**On the biaxial strain in the (001) plane required for a given density of Ga6SbN5 (Cm)**

The aim is to find the biaxial strain in the (001) plane at which the density of Ga6SbN5 (Cm) equals 6.10 g/cm³, within a tolerance of 0.02 g/cm³. The calculations use PET-MAD-S 1.6 in UPET. The set of settings at which calculations were possible is limited to 0, +1, +2 and +3 %.

The first calculation, at 0 %, gives 6.20 g/cm³. At this stage the result is too high. It is known that stretching a crystal usually lowers its density, and the search therefore moves to +2 %. This setting gives 5.91 g/cm³. On a linear estimate from the last two points, the target should be reached at roughly +0.7 %. At +1 %, the nearest setting available, the calculation gives 6.11 g/cm³. The target is thus reached within the tolerance, and the search ends here.